At which share of Si replaced by Sn does the band gap of Si5GeN8 (Pm) come to 3.3 eV, within 0.2 eV? Calculations with WC in GPAW 26.7.0 are used to answer this. Geometries come from a prior relaxation with PBEsol. Only the following settings can be computed: 0, 20, 60, 80 and 100 %.

Starting at 100 %, the result is 0.2 eV.

Starting from an extreme setting gave a value that is too low. That leaves settings on one side only, and the next run, with 80 %, gives 0.8 eV.

The change was in the right direction but too small. A run further on, at 60 %, gives 1.3 eV.

The last step went the right way but not far enough, so the next run is at 20 %. It gives 2.8 eV.

The linear estimate from the last two runs is about 7 %. The closest setting that can be run is 0 %, and it gives 4.0 eV.

Between 0 % and 20 % no further setting is available, and the target of 3.3 eV falls between their results. Neither is close enough. 20 % comes nearest with 2.8 eV. A linear estimate puts the target at roughly 12 %.